**Screening crystals of space group P3m1 for a target Debye temperature**

Which of 12 crystals of space group P3m1 has a Debye temperature of 305.95 K, within 10.00 K? The Debye temperature is calculated with PBE in VASP 6.6.1, one candidate at a time.

Already known for every candidate is its mean atomic mass, given here.

```
candidate	mean atomic mass (u)
ZnCd2Te3	112.17
AlGaInP3	50.74
AlIn2AsP2	65.58
TaNbSi	100.65
Al2InAsP2	50.94
Al3BiSbP	73.78
Cd4TeSeS2	90.04
Mg3ZnO4	25.29
ZrHfCN	73.93
GaIn2Sb2P	95.64
Ga2SbP	73.05
Zn3HgSe4	89.08
```

Guiding the choice is a trend from earlier results for crystals of space group P3m1: those with a higher mean atomic mass mostly have a lower Debye temperature. A first calculation, for Mg3ZnO4, returns 535.76 K. Since the result exceeds the target, Ga2SbP follows, with a higher mean atomic mass of 73.05 u, and yields 300.47 K. This is the crystal that was looked for. It meets 305.95 K, and the search needed two runs.